Calculations with PET-MAD-S 1.6 in UPET 0.3.1 search 11 crystals that contain silicon for a shear modulus of 55 GPa, within 6 GPa, one candidate at a time.

Earlier calculations supply the volume per atom for all candidates, and the table below lists them.

```
candidate           volume per atom (Å³)
Si4GeC5 (Imm2)                    10.659
ZrHfSiGe (Pmn2_1)                 17.852
Y3Ag3SiPb2 (P-62m)                23.025
TlSiP (R3m)                       24.756
Si4Ge3Sn2Pb (Pm)                  25.809
W3MoSi7Ge (Pmm2)                  13.532
SiGeSnN4 (P2_1/m)                 13.002
Si2Ge3Sn (Cmc2_1)                 23.527
ZrHfSi2 (Pmn2_1)                  17.309
TiMoSi2Ge2 (F222)                 14.362
Ta2Si3Ge (P4mm)                   14.701
```

Earlier results for crystals that contain silicon show that those with a larger volume per atom mostly have a lower shear modulus, and this guides the choice of the next candidate. For the first candidate, W3MoSi7Ge, the calculation gives 171 GPa. That is too high, so the next candidate has a larger volume per atom: TlSiP, at 24.756 Å³. It gives 32 GPa. The last two results, joined by a straight line, reach the target at a volume per atom of about 22.899 Å³. Next comes Y3Ag3SiPb2, the closest left at 23.025 Å³, which gives 42 GPa. Since the value is too low, the search moves to ZrHfSiGe, whose volume per atom is smaller at 17.852 Å³. Its result is 76 GPa. No untried candidate has a volume per atom between 17.852 Å³ and 23.025 Å³, the range in which the results so far and the guiding rule place the wanted crystal. The search therefore ends here, after four runs. It comes closest to the target of 55 GPa with Y3Ag3SiPb2, at 42 GPa.